# Finding a crystal with a given minimum direct gap among crystals of space group C2 that contain sulfur

One candidate at a time, the minimum direct gap is calculated with PBE in VASP until one of 10 crystals of space group C2 that contain sulfur gives 1.886 eV within 0.060 eV.

Known mean nearest-neighbour distance per candidate, taken from previous calculations:

```
candidate	mean nearest-neighbour distance (Å)
Ag6TeSCl2	2.577
ZnHg2S3	2.383
Ag6TeSI2	2.688
K6TaNbS16	2.411
K2Hg3Ge2S8	2.414
Ge2Se3S	2.330
Ag6TeSBr2	2.636
CdHgS2	2.460
SiGe3S8	2.194
BiSbS3	2.541
```

Earlier results for crystals of space group C2 that contain sulfur show that a larger mean nearest-neighbour distance mostly goes with a smaller minimum direct gap. This guides the choice of the next candidate.

The first candidate, K6TaNbS16, gives 0.908 eV. Since the value is below the target, SiGe3S8 follows, with its smaller mean nearest-neighbour distance of 2.194 Å. It gives 2.038 eV. Since the value is above the target, Ge2Se3S follows, with its larger mean nearest-neighbour distance of 2.330 Å. It gives 1.845 eV. The target was 1.886 eV, and this crystal meets it. Search stopped after three runs.